In this example we ask at which pressure the mean nearest-neighbour distance of Si3GeSn2 (I-4m2) reaches 2.5183 Å, within 0.0020 Å. We answer the question with calculations using SevenNet-l3i5 in SevenNet 0.13.0. The available settings are limited to 0, 1, 2 and 3 GPa, and the answer must be sought among these.

The first run, at 0 GPa, gives 2.5354 Å. The value so far is too high. We know that pressure usually brings the atoms closer together, so the next setting to try is 1 GPa. It gives 2.5183 Å. This is within the tolerance of the target, so the search ends here after two runs.